### Choosing pressure to set the lattice parameter b of ZnSnO3 (C2/m)

At which pressure does the lattice parameter b of ZnSnO3 (C2/m) reach 3.178 Å, within 0.003 Å? I answer this with rigid-ion Morse calculations in LAMMPS. The settings I can compute are limited to 0, 1.5, 3 and 6 GPa.

I start at 0 GPa and obtain 3.201 Å. Result so far: too high. It is known that pressure usually shortens the lattice parameters, which points to 3 GPa. That run gives 3.186 Å. Drawing a straight line through the last two results puts the target near 4.6 GPa. At 6 GPa, the nearest setting, I obtain 3.172 Å. I stop here without a hit. The target, 3.178 Å, falls between the results for the adjacent settings 3 GPa and 6 GPa, and neither result is close enough. I record 6 GPa as the closest, with 3.172 Å, and a linear estimate of about 4.7 GPa for the point where 3.178 Å would be reached.